Using SevenNet with SevenNet-l3i5, we vary the biaxial strain in the (11-20) plane for Os (hcp) until its volume per atom comes to 14.790 Å³, within 0.020 Å³. We can run the calculation at 0, +1, +2 and +3 %, but not at any other setting.

The first run, at 0 %, gives 14.355 Å³. Setting +1 % is tried next and gives 14.481 Å³. The choice follows from the last result being too low, since stretching a crystal usually gives it more volume.

From the last two runs, a linear estimate gives +3.5 %. At +3 %, the closest available setting, the result is 14.782 Å³. The result is close enough to 14.790 Å³, and no further runs are needed.